Finding the biaxial strain in the (010) plane that gives Ti2W2Si3Ge (Pmm2) a target density

The question here is at which biaxial strain in the (010) plane the density of Ti2W2Si3Ge (Pmm2) reaches 8.399 g/cm³, within 0.020 g/cm³, and we answer it with PET-OMat-S calculations in UPET. The settings open to us are -2, -1, 0, +1 and +2 %, and no runs are possible in between.

At 0 %, the first calculation yields 8.599 g/cm³. Our current value is too high. Physics points the way here: stretching a crystal usually lowers its density. Following that, we moved to +2 % and obtained 8.411 g/cm³. With that, the result sits within the tolerance of the target, and the search closes after two runs.